## Which thickness of a film with (11-20) faces brings ZnCdSe2 (P3m1) to the target band gap?

The aim is to find the thickness of a film with (11-20) faces at which ZnCdSe2 (P3m1) reaches a band gap of 2.026 eV, to within 0.020 eV. We use r2SCAN calculations, run in the unnamed plane-wave code. Calculations are only available at the following settings: 6.2, 8.2, 10.3 and 12.4 Å.

We start at 12.4 Å, which gives 1.916 eV. A first run at the outermost setting gave a value that was too low. The only way to go from there is toward the other end, so we tried 8.2 Å next and got 2.216 eV. With the target between the values at 8.2 Å and 12.4 Å, a run at 10.3 Å, which sits between them, is the obvious next step. It gives 2.026 eV. With that, the result is within the tolerance and the search is done.